Which pressure brings the volume per atom of TiIr (CsCl type) to 14.457 Å³, within 0.040 Å³, was established by successive SevenNet-0 calculations with SevenNet 0.13.0. Only the settings 0, 4, 8 and 12 GPa can be examined, as the runs are restricted to these values.

The first calculation, at 4 GPa, gives 14.949 Å³. Because pressure lowers the volume per atom, a result that is too high points to the side of the range where 12 GPa lies, and the run at that setting gave 14.476 Å³. That result falls within the tolerance, which brought the search to an end.